## Picking a crystal from crystals of three elements by its volume per atom

Among 9 crystals of three elements, we look for one with a volume per atom of 10.8 Å³, to within 0.8 Å³. Calculations use PET-MAD-S 1.6 in UPET, one candidate per run. For each candidate, the mean atomic mass is known in advance:

| candidate | structure | mean atomic mass (u) |
|---|---|---|
| Zn2SeS | Ima2 | 60.4 |
| ZrMo3N4 | P2/m | 54.4 |
| La2BiSb3 | Aem2 | 142.0 |
| GaB3P4 | P-43m | 28.3 |
| Rb2SbBr6 | Fm-3m | 85.8 |
| PbZrO3 | Amm2 | 69.3 |
| BeAu4S6 | R-3m | 89.9 |
| Al3InSb4 | Pm | 85.4 |
| Ti6NbN7 | R-3m | 34.2 |

We choose candidates with one rule in mind: in earlier results for crystals of three elements, those with a higher mean atomic mass mostly had a larger volume per atom.

For Zn2SeS, the first crystal calculated, the volume per atom is 21.1 Å³. The last value is too high. A lower mean atomic mass points to Ti6NbN7, at 34.2 u, which gives 9.7 Å³. The result is below the target, which points to a crystal with a higher mean atomic mass. For ZrMo3N4, with a mean atomic mass of 54.4 u, the value obtained is 10.6 Å³. That matches the target within the tolerance. This crystal is the one we were looking for.